Here we search among crystals. There are 13 crystals of space group I-4 that contain oxygen to choose from. We want a band gap of 2.355 eV (within 0.070 eV). Each calculation uses CP2K with PBE and covers one candidate. The crystal structures were relaxed beforehand, with r2SCAN.

To guide the choice, we use the mean atomic mass. It is known for all candidates, as listed below.

| candidate | mean atomic mass (u) |
|---|---|
| Ba2WTeO8 | 59.51 |
| HfZn4SiO8 | 42.58 |
| Zr2HfTiO8 | 44.73 |
| Hf2TaAlO8 | 57.74 |
| Sr2WTeO8 | 51.22 |
| CaMgNi4O8 | 30.51 |
| LuHf2TaO8 | 70.07 |
| ZrHfTiGeO8 | 43.18 |
| SrMgZrSnO6 | 41.79 |
| ScHf2TaO8 | 59.24 |
| BaSrHfSnO6 | 61.81 |
| Zn4SiGeO8 | 35.02 |
| WPb2TeO8 | 71.15 |

For crystals of space group I-4 that contain oxygen, past results show a trend. When the mean atomic mass is higher, the band gap is mostly larger as well. We let this guide the search.

1. Candidate one is LuHf2TaO8, with a result of 3.864 eV.
2. Above the target, so the next candidate should have a lower mean atomic mass. Sr2WTeO8, at 51.22 u, gives 3.312 eV.
3. Too high, so the next pick has a lower mean atomic mass. That is SrMgZrSnO6, at 41.79 u, and it comes out at 3.293 eV.
4. Since the value exceeds the target, the next candidate should have a lower mean atomic mass. This is CaMgNi4O8, at 30.51 u, which yields 0.214 eV.
5. A linear estimate gives a mean atomic mass of about 38.35 u. We choose Zn4SiGeO8, whose mean atomic mass of 35.02 u is the closest remaining. The calculation gives 2.390 eV.

We have found the crystal we were looking for. The search is over.